Finding the pressure that gives Cu3Pd3Sn2 (R-3m) a target density

Question: at which pressure does the density of Cu3Pd3Sn2 (R-3m) reach 11.1 g/cm³, within 0.1 g/cm³? Calculations with PET-MAD-S 1.6 in UPET answer it. The only available settings are 0, 4, 8 and 16 GPa.

At 4 GPa, the first run gives 10.6 g/cm³. Pressure raises the density. With the current value too low, the next setting is 8 GPa, which yields 10.9 g/cm³. Right direction, not far enough. Next is 16 GPa, which gives 11.4 g/cm³. The search ends without a match. Of 8 GPa and 16 GPa, whose results enclose the target 11.1 g/cm³, 8 GPa is closer with 10.9 g/cm³, but still outside tolerance. A linear estimate places the target at about 11.2 GPa.